Target: a mean nearest-neighbour distance of 2.7971 Å for Na3LiICl3 (R3m), within 0.0020 Å. Parameter: biaxial strain in the (0001) plane. Method: SevenNet-l3i5+D3(BJ) in SevenNet. Permitted settings for the runs: -1, 0, +1 and +2 %.

At 0 %, the calculated value is 2.7849 Å. The last value is too low. Because stretching a crystal usually moves its atoms apart, the search moves to +2 %. The result there is 2.8088 Å. The linear estimate is +1.0 %. The next run is therefore at +1 %, and it gives 2.7968 Å. The deviation from the target is within the tolerance, which ends the search.